### Mean nearest-neighbour distance of NiSi2 (fluorite) as a function of shear strain between [110] and [001]

Using VASP with r2SCAN, runs for NiSi2 (fluorite) at different values of shear strain between [110] and [001] are made until the mean nearest-neighbour distance comes within 0.002 Å of 2.305 Å. Of all possible settings, only 0, +2.25, +4.5 and +6.75 % can be used in a run.

First run at 0 %: 2.330 Å.
With the starting run at the edge of the range and its value too high, all remaining candidates lie on one side. Result for +4.5 %: 2.304 Å.
That is within tolerance, so the search stops here.